**Share of Si replaced by Ge as a control on the Debye temperature of Si (diamond)**

We ask at which share of Si replaced by Ge the Debye temperature of Si (diamond) reaches 559.0 K, within 20.0 K, and answer with revPBE calculations in GPAW. Runs are available at 0, 25, 50, 87.5 and 100 % and at no other setting, so the answer must be one of these.

We begin at 25 %, which gives 519.3 K. That is too low, and one run does not show which way to go, so we try 50 %. It gives 447.4 K. We fit a straight line to the last two runs and read off about 11 %. The run at 0 %, nearest to that, gives 628.8 K. Settings 0 % and 25 % are neighbours, and their results bracket 559.0 K. Neither result is close enough. We report 25 % as the closest, at 519.3 K, and a linear interpolation puts the target near 16 %.